We look for the share of Tl replaced by Ga that brings the lattice parameter c of LaMgTl (P-62m) to 4.621 Å. A deviation of 0.010 Å is allowed. The method is PET-OMat-S, in UPET. The available settings are 0, 33.3, 66.7 and 100 %, and no others.

First run: 0 %. Result: 4.857 Å. The first run sat at an end of the range. Its value was too high. So only the settings on one side are left. We try 33.3 % next and get 4.780 Å. The last step helped, but more is needed. So the next run is at 66.7 %. It gives 4.675 Å. Right direction, not far enough. We continue to 100 % and get 4.627 Å. This is within the tolerance. The search ends.